# Which biaxial strain in the (0001) plane gives the wanted density for GaIn3Se4 (P3m1)

I looked for the biaxial strain in the (0001) plane at which GaIn3Se4 (P3m1) has a density of 5.35 g/cm³, within 0.01 g/cm³. The runs used PET-MAD-S 1.6+D3(BJ) in UPET. We can only run it at -0.5, 0, +0.5 and +1 %.

First I tried 0 %. The result was 5.39 g/cm³. The value so far is too high. We know that stretching a crystal usually lowers its density. So I tried +0.5 % next. It gives 5.35 g/cm³. This lies within the tolerance of the target. The search took two runs.